Among 12 crystals of three elements, we look for one whose band gap comes to 1.95 eV, allowing 0.20 eV. The band gap is obtained with PBE+D2 in Quantum ESPRESSO, candidate by candidate. Geometries were taken from an earlier relaxation with PBE.

For every candidate the mean atomic mass is known in advance. The values are given below.

```
candidate	mean atomic mass (u)
ZrTiO4 (P2_12_12)	33.85
In2Ge2O7 (C2/m)	44.26
MgCdSe2 (P3m1)	73.66
YSc2N3 (P-3m1)	36.81
SiGe5N8 (F-43m)	35.95
ScAlO3 (R3)	23.99
In5Sb2As3 (Cm)	104.24
Zn2CdO3 (Cm)	48.53
ZrSiO4 (F-43m)	30.55
TiAlCo2 (P4/mmm)	48.18
NbCuO3 (R-3)	40.89
Co3Ni3Pd2 (Pm)	70.71
```

Earlier results for crystals of three elements show that those with a higher mean atomic mass mostly have a smaller band gap. This trend guides the choice of candidates.

We begin with ScAlO3, which gives 4.39 eV.

Being too high, the value points to a higher mean atomic mass. Accordingly, Zn2CdO3 (48.53 u) is calculated next, giving 0.22 eV.

A straight line through the last two results puts the target at a mean atomic mass of about 38.35 u. Of the crystals left, YSc2N3 comes nearest, at 36.81 u, and gives 0.00 eV.

Contrary to the rule of thumb, YSc2N3 lies further from the target than the previous candidate. The mean atomic mass alone does not decide the outcome, and the search goes on. Since the value falls short of the target, the search moves to ZrSiO4, whose mean atomic mass of 30.55 u is lower. Its result is 4.88 eV.

According to a straight line through the two most recent results, the target corresponds to a mean atomic mass of about 34.31 u. Of the crystals not yet calculated, ZrTiO4, with 33.85 u, lies nearest, and it gives 2.71 eV.

This is too high, so a crystal with a higher mean atomic mass comes next: SiGe5N8, with 35.95 u. It gives 1.92 eV.

Here the target of 1.95 eV is met, and the crystal in question has been found after six runs.